We look for the biaxial strain in the (001) plane at which ScGaInN3 (Imm2) has a strain normal to the plane of 2.4 %, within 0.3 %. The runs use PBEsol in Quantum ESPRESSO 7.5. The set of settings for which results can be obtained is limited to -2.4, -1.2, +1.2 and +2.4 %.

The search begins at +2.4 %, where the value is −3.4 %. With the value too low, the next setting is chosen on the side indicated by physics: a crystal that is stretched in a plane usually gets thinner across it. This gives +1.2 %, with the result −1.7 %. A line through the last two points meets the target at about −1.7 %. The run at −1.2 %, the nearest setting, yields 1.6 %. The last step went the right way but not far enough, so the next run is at −2.4 %, further on. It gives 3.0 %. Between −2.4 % and −1.2 % there is no further setting, and the target 2.4 % falls between their results. Neither is within the tolerance. The best available setting is −2.4 %, which gives 3.0 %. Interpolating linearly gives an estimate of about −1.9 %.